The task is to find the biaxial strain in the (110) plane that brings the minimum direct gap of AgGaS2 (I-42d) to 2.53 eV. A deviation of up to 0.01 eV is accepted. We use DD-r2SCANH in VASP. The crystal structures had been relaxed with HSE06 before these calculations. The available settings are -3, -1.5, 0, +1.5 and +3 %. No others can be used.

First, a run at 0 %. It gives 2.59 eV. The value is too high. A single run gives no direction, so we try −1.5 %. The result is 2.65 eV. A linear estimate from the last two runs points to about +1.5 %. We run the closest setting, +1.5 %, and get 2.53 eV. The result lies within the tolerance. No further runs are needed.